## A crystal with a wanted volume per atom among crystals that contain lead

Using GPAW and PBEsol, the volume per atom of 16 crystals that contain lead is calculated candidate by candidate until one reaches 24.13 Å³ within 0.70 Å³.

The mean atomic mass of each candidate is already known and listed below.

```
candidate   structure  mean atomic mass (u)
MnCo2Pb       Heusler                  95.0
CdPbS2           P3m1                  95.9
YGaPb           P-62m                 121.9
SiGeSnPbO8         P2                  46.2
Pb8TeSe7         C2/m                 146.1
ZnPbAsP          P3m1                  94.6
Sn5PbC6          P3m1                  72.7
PbSbAsO6        P-31c                  55.5
Si2Pb3C3           Pm                  89.2
SiGeSnPbO8       Pmmm                  46.2
Zr2TiPb3O9       P3m1                  66.4
Pb2TeS           R-3m                 143.5
Pb2SeS          P-4m2                 131.4
ZrSnPb2O6      P4/mmm                  72.0
KYPb2O6         I-42m                  63.8
GePb        NiAs type                 139.9
```

Here we rely on earlier results for crystals that contain lead, in which a higher mean atomic mass mostly goes together with a larger volume per atom.

A first calculation on Pb2SeS returns 36.79 Å³.

To bring the result down, the search picks a crystal with a lower mean atomic mass: Sn5PbC6 (72.7 u). It gives 16.22 Å³.

From a linear estimate, the target corresponds to a mean atomic mass near 95.3 u. The closest remaining crystal is MnCo2Pb, at 95.0 u, and its result is 13.56 Å³.

For MnCo2Pb, the outcome runs against the tendency, so mean atomic mass does not account for everything. The search goes on. As the value falls short of the target, the next candidate should have a higher mean atomic mass. This is YGaPb, at 121.9 u, which gives 23.93 Å³.

Here we have found the crystal in question, and no further run is needed.